The aim is to find the pressure at which CdCu2SiSe2S2 (Fmm2) has a minimum direct gap of 1.06 eV, to within 0.01 eV. I use MS2 in GPAW. The geometries come from an earlier relaxation with HSE06. Available settings: 0, 0.5, 1 and 2 GPa. Calculations at other settings are not possible.

My first run is at 0.5 GPa. It gives 0.98 eV. The value is below the target. To find the direction, I run a second point at 1 GPa, which gives 1.00 eV. From a straight line through the last two points, the target lies at roughly 2.50 GPa. I use 2 GPa and get 1.06 eV. That is within the tolerance, so the search ends here.